### Selecting from crystals of three elements by effective hole mass

Among 13 crystals of three elements, one with an effective hole mass of 0.58 mₑ, within 0.09 mₑ, is sought. Candidates are calculated one at a time with r2SCAN in Quantum ESPRESSO. The crystal structures come from an earlier relaxation with PBE. Known values of band gap from earlier calculations:

\begin{tabular}{lr}
\hline
candidate & band gap (eV) \\
\hline
Rb3BrCl2 (P-3m1) & 5.055 \\
Zr3HfS8 (P-4m2) & 1.194 \\
Na3ClO (Pm-3m) & 2.548 \\
HfSi5C6 (P3m1) & 1.148 \\
LiHS (Pmc2\_1) & 3.920 \\
CsAg3O2 (P-3m1) & 1.580 \\
MgSiO3 (R3c) & 5.714 \\
Na3IO (Pm-3m) & 2.554 \\
WSO6 (R-3) & 1.979 \\
Li4AgI5 (I4/mmm) & 2.109 \\
Li2SO (P6\_3mc) & 0.390 \\
LaScO3 (P-3m1) & 3.540 \\
ZnSiN2 (P3m1) & 0.830 \\
\hline
\end{tabular}

Among crystals of three elements, a larger band gap mostly goes with a larger effective hole mass, according to earlier results. The search uses this.

First comes HfSi5C6, which gives 0.75 mₑ.

This is more than the target, which points toward a smaller band gap. ZnSiN2, with 0.830 eV, gives 0.62 mₑ.

This is the crystal that was looked for, and the search ends.